The goal is to find, among 11 crystals that contain tantalum, a crystal with a median optical transition energy of 7.205 eV. A deviation of 0.200 eV is accepted. The median optical transition energy of each candidate is computed separately with r2SCAN in VASP.

Earlier calculations give the band gap for every candidate. The following table lists them.

```
candidate   structure  band gap (eV)
Ta2ZnO6      P4_2/mnm           3.39
Li2TaBiO6          R3           2.05
TaAlSn2O6       Fm-3m           2.24
CaTa2Bi2O9     I4/mmm           2.62
Sr2TaAlO6       Fm-3m           4.11
K2TaNbO6          R3m           2.57
TaTlF8           Amm2           2.16
Ba2TaBiO6        C2/m           2.83
Y2TaNbO8           P2           4.03
Ta2PbBi2O9     I4/mmm           2.23
Ta2MoO8          Cmm2           1.58
```

Earlier results for crystals that contain tantalum show that those with a larger band gap mostly have a higher median optical transition energy. This trend guides the choice of candidates. Candidate one is Y2TaNbO8. Its calculated median optical transition energy is 8.872 eV. Too high, so we move to a smaller band gap. The candidate is Ta2ZnO6, at 3.39 eV. The calculation yields 7.209 eV. The tolerance is met by this crystal. The search took two runs in total.